Which of 12 crystals that contain silicon has a density of 8.39 g/cm³, within 0.20 g/cm³? We calculate the density for one candidate at a time with WC in Quantum ESPRESSO 7.5. Below, the candidates are listed with their known mean atomic mass.

| candidate | structure | mean atomic mass (u) |
|---|---|---|
| TaSi2 | P6_222 | 79.04 |
| ZrTiSi | P4/nmm | 55.73 |
| Si3Ge2Sn | P3m1 | 58.04 |
| SiSe2 | Pa-3 | 62.01 |
| FeSi | P2_13 | 41.97 |
| Si3N4 | P6_3/m | 20.04 |
| ZrHfRu4Si4 | P4/mmm | 78.63 |
| Si2GeSn | R3m | 61.88 |
| SiO2 | fluorite | 20.03 |
| SiGe | zinc blende | 50.36 |
| RuSi2 | fluorite | 52.41 |
| IrSi2 | fluorite | 82.80 |

Earlier results for crystals that contain silicon suggest a rule. Those with a higher mean atomic mass mostly show a higher density, and this steers the choice. We start with TaSi2 and obtain a density of 9.08 g/cm³. The value is too high. ZrHfRu4Si4, with a lower mean atomic mass of 78.63 u, comes next and gives 8.52 g/cm³. The search ends with this crystal, which meets the target after two runs.